Searching crystals of three elements for a target longitudinal speed of sound

The aim is to find, among 11 crystals of three elements, one with a longitudinal speed of sound of 5.85 km/s to within 0.10 km/s. I compute the longitudinal speed of sound for one candidate at a time using SevenNet-0 in SevenNet 0.13.0. The volume per atom of each candidate is known from earlier calculations and is listed in the table below.

| candidate | structure | volume per atom (Å³) |
|---|---|---|
| In3Sb2P | Imm2 | 32.99 |
| Ta2WMo | Immm | 17.03 |
| Mn2TeS | C2/m | 20.52 |
| Sr3LaBi2 | Immm | 39.21 |
| TiCrC2 | Fd-3m | 9.22 |
| ZrAu7Pt | Imm2 | 18.12 |
| GaInSb2 | P3m1 | 33.29 |
| Co3Ni3Mo2 | P4mm | 11.79 |
| Na8HfO6 | R-3 | 13.14 |
| Hf4WC5 | R-3m | 12.07 |
| ZrNiSi2 | Pmn2_1 | 14.43 |

In earlier results for crystals of three elements, candidates with a larger volume per atom mostly showed a lower longitudinal speed of sound. I choose the next candidate accordingly.

I begin with Mn2TeS and find a longitudinal speed of sound of 3.63 km/s. Since the value is too low, the next candidate should have a smaller volume per atom. I take TiCrC2 (9.22 Å³), which yields 8.58 km/s. Drawing a straight line through the two most recent results, I place the target at a volume per atom of about 15.45 Å³. Among those left, ZrNiSi2 (14.43 Å³) lies nearest and gives 5.91 km/s. This crystal is the one sought, as its value is close enough to 5.85 km/s to meet the tolerance.